# Finding the strain along [100] under uniaxial stress that sets the minimum direct gap of Al2Ga4As3P3 (Pm)

Task: find the strain along [100] under uniaxial stress at which Al2Ga4As3P3 (Pm) has a minimum direct gap of 1.56 eV, within 0.01 eV. The runs use r2SCAN in VASP. We can run the calculation at 0, +1.2, +2.4 and +3.6 % only.

The first run is at 0 %. It gives 1.68 eV. The first value was too high, and it came from an end setting. Only one direction is open. The next run uses +2.4 % and gives 1.55 eV. The result is close enough to 1.56 eV. The search ends after two runs. Exactly 1.56 eV would follow at about +2.22 %, by interpolation between the runs.